Calculations with r2SCAN in VASP were run for MgZn3O4 (Pm) to find the share of Zn replaced by Cd giving an effective hole mass of 0.508 mₑ, within 0.010 mₑ. Runs could be carried out only at 0, 33.3, 66.7 and 100 %.

A first run was made at 66.7 %. It gave 0.594 mₑ. Because the value was too high and one run could not tell the direction, the next run was placed at 100 %. It gave 0.504 mₑ. The value fell within the tolerance around the target of 0.508 mₑ, which ended the search. By interpolating between the runs, we estimated that exactly 0.508 mₑ lay at about 98.5 %.